### Screening crystals of space group R-3 that contain tellurium for a target volume per atom

The goal was to identify which of 13 crystals of space group R-3 that contain tellurium has a volume per atom of 27.4 Å³ to within 0.6 Å³. For this purpose, the volume per atom was calculated with PBE in VASP 6.6.1, one candidate after another. The known values of the mean atomic mass for the candidates are collected in the following table.

```
candidate  mean atomic mass (u)
TiTeH2O6                     27
VCrTe3                       97
V2Te3                        97
MoTe3O12                     42
V3CrTe6                      97
ZrTeH2O6                     32
WTeS6                        63
HfTeH2O6                     40
WTeO6                        51
Cr2Te3                       97
ScNbTe3                     104
VCr3Te6                      97
Tl6TeO6                     112
```

Earlier results for crystals of space group R-3 that contain tellurium link a higher mean atomic mass to a larger volume per atom in most cases, and this tendency served as a guide in choosing among them.

The first candidate, V2Te3, gives a volume per atom of 25.0 Å³. This is below the target, so we turned to a crystal with a higher mean atomic mass, namely ScNbTe3 (104 u), which gives 27.6 Å³. This candidate is accordingly the crystal in question, which brought the search to an end.